Which of these 9 crystals of space group Pm that contain oxygen reaches a density of 6.5 g/cm³? A miss of up to 0.1 g/cm³ is allowed. We compute the density of one candidate after another, using LDA in SIESTA. The mean atomic mass of each candidate is known in advance. Here it is.

| candidate | mean atomic mass (u) |
|---|---|
| TaVO5 | 44.6 |
| ZnBe3O4 | 19.6 |
| ZrSi4Sn3S2O14 | 35.3 |
| Mg2ZnCdS2O2 | 40.3 |
| WSnO5 | 54.6 |
| HfTiNbWO8 | 52.6 |
| HfMoO5 | 50.6 |
| HfWO5 | 63.2 |
| Ta3NbO10 | 56.8 |

For crystals of space group Pm that contain oxygen, earlier results link mean atomic mass and density. Where the mean atomic mass is higher, the density is mostly higher too. That steers the search.

The first candidate is ZrSi4Sn3S2O14. Its density comes out at 4.8 g/cm³.

The value falls short. We choose HfMoO5 next, since its mean atomic mass, 50.6 u, is higher. It gives 6.5 g/cm³.

That is the crystal we wanted. It took two runs.